Tuning the mean nearest-neighbour distance of PbTe (NiAs type) by strain along [0001] under uniaxial stress

This section finds, by PBEsol calculations in VASP 6.6.1, the strain along [0001] under uniaxial stress at which the mean nearest-neighbour distance of PbTe (NiAs type) comes within 0.0006 Å of 3.2368 Å. Calculations are available only at -2, -1, 0, +1 and +2 %.

Run 1: 0 %, result 3.2424 Å.

It is known that stretching a crystal usually moves its atoms apart. As the value so far is too high, the search continued with −1 %. The result was 3.2393 Å.

A straight line through the last two runs reaches the target at about −1.8 %. The nearest available setting is −2 %, which gives 3.2371 Å.

This meets the target within the tolerance. No further runs were made.